The formation energy of crystals of space group Imma and the search for a target value

We want to find which of 14 crystals of space group Imma has a formation energy of -1.113 eV/atom, within 0.100 eV/atom. We calculate the formation energy for one candidate at a time with r2SCAN in VASP. Earlier calculations supply the volume per atom for all candidates, and I list them here.

```
candidate  volume per atom (Å³)
LaZn2                    22.063
Sr2BiSb2P                32.835
TiSnO3                   12.069
WSnSe4                   26.241
K2Mg2SbAs                29.508
Al2CdS2O2                14.275
ScAlO3                    9.490
TiCrAgS4                 19.205
Zr3TiN4                  11.527
CaTiO3                   11.261
AlInCdO4                 12.149
LiBiI4                   39.192
YAlO3                    10.107
LaAlO3                   10.878
```

To choose the next candidate, I rely on earlier results for crystals of space group Imma: those with a larger volume per atom mostly have a higher formation energy.

Our first calculation treats ScAlO3 and gives a formation energy of -3.541 eV/atom.

This is below the target, so we pick a crystal with a larger volume per atom next: K2Mg2SbAs, with a volume per atom of 29.508 Å³. It gives -0.789 eV/atom.

A linear estimate from the last two results points to a volume per atom of about 27.151 Å³. WSnSe4 comes closest among those left, with 26.241 Å³, and gives -0.342 eV/atom.

With WSnSe4, the result moves the wrong way, contrary to the rule of thumb. This shows that more than the volume per atom matters, so we keep searching. Because the result is too high, we move to a smaller volume per atom and choose TiCrAgS4 (19.205 Å³). Its result is -1.068 eV/atom.

That is close enough to -1.113 eV/atom, and the search ends with this crystal.